Tuning the change in volume per atom of TaC (rock salt) by pressure

Task: find the pressure at which the change in volume per atom of TaC (rock salt) reaches -3.165 %, within 0.200 %. Calculations with CHGNet 0.3.0 in the chgnet package answer this. Permitted settings for the runs are 4, 8, 12 and 16 GPa. Intermediate values are not available.

The first run, at 16 GPa, gives -5.225 %. The opening run at the end of the available range fell short of the target. With one side excluded, 8 GPa is tried next. It gives -3.044 %. The result lies within the tolerance, and no further runs are needed.